I ask at which strain along [001] under uniaxial stress the density of ZrPtS4 (P2/m) reaches 5.76 g/cm³, within 0.01 g/cm³, and answer this with PBE+D3(BJ) calculations in the unnamed plane-wave code. I could only run calculations at 0, +1, +2 and +3 %, so the answer is restricted to these settings.

At 0 %, the first calculation yields 5.82 g/cm³. At this point my result was too high. It is known that stretching a crystal usually lowers its density, so the next setting I chose was +2 %, and it yielded 5.76 g/cm³. This matches the target of 5.76 g/cm³ within the tolerance, so I stopped the search after two runs.